**Which of the crystals that contain phosphorus has the wanted minimum direct gap**

This entry searches 10 crystals that contain phosphorus for a minimum direct gap of 0.63 eV, within 0.05 eV. Each candidate is calculated in turn with LDA+SOC in GPAW. The geometries used here come from an earlier relaxation with PBE. For all candidates, the mean atomic mass is known in advance. It is listed here.

| candidate | structure | mean atomic mass (u) |
|---|---|---|
| AlGa3P4 | Cm | 45.0 |
| AlGa2AsP2 | Imm2 | 50.5 |
| Al2GaP3 | Cm | 36.1 |
| Al4AsP3 | P-4m2 | 34.5 |
| Ga3As2P | P3m1 | 65.0 |
| InP | zinc blende | 72.9 |
| Al4Sb3P | P-43m | 63.0 |
| B4Sb3P | P-43m | 54.9 |
| Al2GaP3 | Cmc2_1 | 36.1 |
| Al3GaAs2P2 | Pm | 45.3 |

For crystals that contain phosphorus, the minimum direct gap mostly falls as the mean atomic mass rises. Earlier results show this. The choice of the next candidate follows it. First candidate: AlGa2AsP2, with a minimum direct gap of 1.30 eV. Above the target. The search turns to Ga3As2P, whose mean atomic mass is 65.0 u, a higher value. Its result is 0.27 eV. A linear estimate from the last two results gives a mean atomic mass of about 59.9 u. The closest remaining candidate is Al4Sb3P, at 63.0 u. The result is 0.64 eV. This crystal is the one sought. The search ends.